This search looks for the pressure at which the Drude plasma energy of HfN (rock salt) comes to 9.61 eV, to within 0.01 eV. LDA calculations, run in VASP. The grid of settings is fixed at 0, 1.5, 3 and 4.5 GPa, so every run has to use one of these.

The starting run, at 0 GPa, yields 9.51 eV. Run one sat at the edge of the available settings and came out too low. With one side left to search, 3 GPa is next. Result: 9.57 eV.

Straight-line estimate: 5.0 GPa. Next run at 4.5 GPa, the nearest available, returns 9.61 eV. The target is met within tolerance after three runs. No further runs.